# Which biaxial strain in the (001) plane gives MgF2 (rutile) the desired in-plane stress

We ask at which biaxial strain in the (001) plane the in-plane stress of MgF2 (rutile) reaches 0.90 GPa, within 0.20 GPa. LDA calculations in CP2K answer this. Calculations are available only at -1, -0.5, +0.5 and +1 %.

The first run, at +1 %, gives 1.93 GPa. Because more stretching needs more tensile stress, a result that is too high points to −0.5 %. That setting gives −1.01 GPa. A linear estimate from the last two runs gives about +0.47 %. We run at +0.5 %, the closest setting, and obtain 0.98 GPa. It matches the target of 0.90 GPa within the tolerance. No further runs are needed.